## Screening longitudinal speeds of sound of crystals of space group Pmmm

Goal: find, among 12 crystals of space group Pmmm, a crystal whose longitudinal speed of sound is 4.875 km/s within 0.040 km/s. Calculations use PET-OMat-S in UPET 0.3.1, one candidate at a time.

Known mean nearest-neighbour distances of the candidates, taken from earlier calculations:

| candidate | mean nearest-neighbour distance (Å) |
|---|---|
| CoPdPtW | 2.69 |
| AlNiCu | 2.41 |
| AlCoNiIr | 2.57 |
| TaCoNiRu | 2.64 |
| HfV3O8 | 1.96 |
| ZrTiTa2Si4 | 2.61 |
| Ta4Si3Ge | 2.60 |
| Mg3CdTe2Se2 | 2.88 |
| Fe2CoCu | 2.48 |
| Co3Ni2Ru | 2.46 |
| NbAlCoNi | 2.57 |
| TaNbSi2 | 2.60 |

Within crystals of space group Pmmm, earlier results mostly pair a larger mean nearest-neighbour distance with a lower longitudinal speed of sound. The selection follows this. First candidate: ZrTiTa2Si4, with a longitudinal speed of sound of 5.243 km/s. Too high. Next is TaCoNiRu, which has a larger mean nearest-neighbour distance (2.64 Å), giving 5.489 km/s. This goes the wrong way, with TaCoNiRu further from the target than the previous candidate. More than mean nearest-neighbour distance matters here, and the search carries on. With the value too high, Mg3CdTe2Se2 comes next for its larger mean nearest-neighbour distance of 2.88 Å, and it gives 4.276 km/s. A linear estimate from the last two results places the target near a mean nearest-neighbour distance of 2.76 Å. The closest remaining candidate is CoPdPtW (2.69 Å), which gives 4.903 km/s. The search ends with CoPdPtW, which gives 4.903 km/s, close enough to 4.875 km/s.